For Mg2SiGeO6 (Cc), the aim was to find the share of Mg replaced by Zn at which the lattice parameter c reaches 5.266 Å, to within 0.010 Å. The calculations were made with r2SCAN in VASP. Please keep in mind that the runs are restricted to 0, 25, 50 and 75 %.

The first run, at 25 %, gave 5.077 Å. Since the value was too low and the direction was not yet known, I made a second run at 0 %, obtaining 5.075 Å. Since the last step led away from the target, I went to the other side, to 50 %, obtaining 5.200 Å. A linear estimate based on the last two runs gives about 76 %, so I took the nearest available setting, 75 %. It gave 5.266 Å. With this result the target is met within the tolerance, after four runs.